Matching a set value of surface energy in a screen of films that contain zinc

The question addressed was which of 8 films that contain zinc attains a surface energy of 0.7 J/m², within 0.1 J/m². The surface energy was calculated successively for single candidates, using MACE-MPA-0 with MACE. Values of mean nearest-neighbour distance from earlier calculations are collected below for all candidates.

```
candidate          crystal structure    film  mean nearest-neighbour distance (Å)
ZnSnO3(0001)                     R-3  18.7 Å                               2.0314
ZnCd2TeSe2(11-20)               P3m1   8.8 Å                               2.5816
ZnCd4Te5(100)                   Imm2   6.9 Å                               2.7582
MgZnSe2(11-20)                  P3m1   4.1 Å                               2.4372
ZnHg2Te3(010)                   Imm2  13.7 Å                               2.7398
ZnCdTe2(11-20)                   R3m   6.8 Å                               2.6958
MgZn2O3(11-20)                  P3m1   9.7 Å                               1.9521
LaZnPO(100)                   P4/nmm  12.0 Å                               2.3643
```

Among films that contain zinc, a larger mean nearest-neighbour distance has mostly been found together with a lower surface energy in earlier results. The choice of the next candidate is guided by this.

The calculations began with MgZn2O3(11-20), whose surface energy came out as 1.1 J/m².

The value exceeds the target. Accordingly, LaZnPO(100), whose mean nearest-neighbour distance is larger at 2.3643 Å, was calculated next and yielded 0.9 J/m².

A result above the target was obtained, so ZnCd2TeSe2(11-20) was selected, having a larger mean nearest-neighbour distance of 2.5816 Å. The calculation gave 0.2 J/m².

Drawing a straight line through the previous two results pointed to a mean nearest-neighbour distance of about 2.4264 Å. Among those left, MgZnSe2(11-20) (2.4372 Å) was closest. Its result was 0.3 J/m².

The search was stopped after four runs. As follows from the results collected and the rule applied, the wanted crystal should have a mean nearest-neighbour distance between 2.3643 Å and 2.4372 Å. No candidate in this interval remains to be tried. Of the values obtained, 0.9 J/m² for LaZnPO(100) came closest to 0.7 J/m².